Using the unnamed code with PBE, we determine the pressure at which the minimum direct gap of ZnS (P6_3mc) comes to 2.166 eV, allowing a tolerance of 0.020 eV. Runs are limited to 0, 1.5, 3 and 4.5 GPa, and no intermediate settings are available.

The initial calculation at 0 GPa yields 2.027 eV. A value that is too low at the outermost setting leaves only one direction for the search. The next run therefore used 1.5 GPa, and the value obtained was 2.116 eV. The last two results define a straight line that meets the target at about 2.3 GPa. At 3 GPa, the nearest setting available, the value is 2.199 eV. None of the available settings gives a result within the tolerance of the target value. The target, 2.166 eV, lies between the results for 1.5 GPa and 3 GPa, which are adjacent settings. The closest result is 2.199 eV, for 3 GPa, and a straight line between the two results meets the target at about 2.4 GPa.